A search is made among 11 crystals that contain tungsten for a density of 8.76 g/cm³, within 0.10 g/cm³. One candidate at a time is calculated, with PET-OMat-S+D3(BJ) in UPET.

Each candidate's mean atomic mass is known from the start. The values are as follows.

```
candidate        mean atomic mass (u)
W4Se5S3 (Cm)                      102
W4SeS7 (Cm)                        87
WMo2Se2S4 (Cm)                     74
WMoSe2S2 (Pm)                      84
WSeS (P6_3mc)                      98
W2Se3S (P2_1/m)                   106
W2TeSe3 (P-6m2)                   122
W3MoTe4Se4 (Pm)                   123
W4Se7S (Cm)                       110
WMo3Se2S6 (Cm)                     68
W3SeS5 (Cm)                        88
```

Previous results for crystals that contain tungsten indicate that a higher mean atomic mass mostly comes with a higher density. Candidates were chosen with this in mind. First candidate: W2TeSe3. Result: 9.64 g/cm³. The result is too high, so a crystal with a lower mean atomic mass is taken next: W2Se3S, with 106 u. It gives 9.06 g/cm³. A straight line through the last two points meets the target at a mean atomic mass of about 98 u. WSeS is taken as nearest, at 98 u, and gives 8.72 g/cm³. WSeS meets the target of 8.76 g/cm³ with 8.72 g/cm³, after three runs.